The aim is to find, among 14 crystals of space group Cm, a crystal whose minimum direct gap is 2.79 eV to within 0.10 eV. The minimum direct gap was computed with WC in GPAW, one candidate at a time. We did not relax the structures again. They had already been relaxed with PBEsol.

For all candidates, the mean atomic mass is already known. The values are given in the following table.

```
candidate,mean atomic mass (u)
ScGa3O6,35.0
YGa2N3,45.1
Sc2AlGaO6,28.3
Ge2Sn2Te3Se,105.6
Ge3PbSe4,92.6
Pb4Te2SeS,149.4
Ge3PbTe4,116.9
AlGaO3,28.9
Al2Ga3AsP4,46.2
ScGa5N6,39.8
Zn4S3O,46.7
Si5SnC6,27.6
Al3InAs3P,56.4
Ta2NbVO10,47.6
```

In earlier results for crystals of space group Cm, the mean atomic mass and the minimum direct gap mostly move in opposite directions, so that a higher mean atomic mass goes with a smaller minimum direct gap. We use this to pick candidates.

The search begins with AlGaO3. Its minimum direct gap is 3.28 eV.

Since the result is too high, we moved to a higher mean atomic mass and calculated Al2Ga3AsP4 (46.2 u), obtaining 1.76 eV.

A linear estimate from the last two results places the target near a mean atomic mass of 34.5 u. The closest remaining candidate is ScGa3O6, at 35.0 u, which gives 2.77 eV.

This crystal is the one we were looking for, and the search ends here.